**Matching a desired band gap across crystals that contain oxygen**

The aim is to identify one of 8 crystals that contain oxygen with a band gap of 2.773 eV, accurate to 0.200 eV, and mBJ calculations in VASP 6.6.1 are carried out candidate by candidate. Before these calculations, all structures were relaxed using LDA. Each candidate's mean atomic mass, known from the outset, is collected in the table that follows.

```
candidate          structure  mean atomic mass (u)
Sr3ZrTi2O9             P-3m1                    40
HfSiSnO6                  P2                    47
MgSiO3                  C2/c                    20
NaLiTaNbO6                R3                    40
LiNO3                   R-3c                    14
ZrTiPb2O6               Amm2                    65
SiO2                  rutile                    20
SrTiO3      cubic perovskite                    37
```

The choice of candidates was guided by earlier results for crystals that contain oxygen, in which a higher mean atomic mass is mostly accompanied by a smaller band gap. The first candidate is MgSiO3, whose band gap comes out as 7.181 eV. As the result exceeds the target, the search turns to a crystal with a higher mean atomic mass, namely ZrTiPb2O6 (65 u), and obtains 2.912 eV. This crystal is therefore the one that was sought, and the search ended there.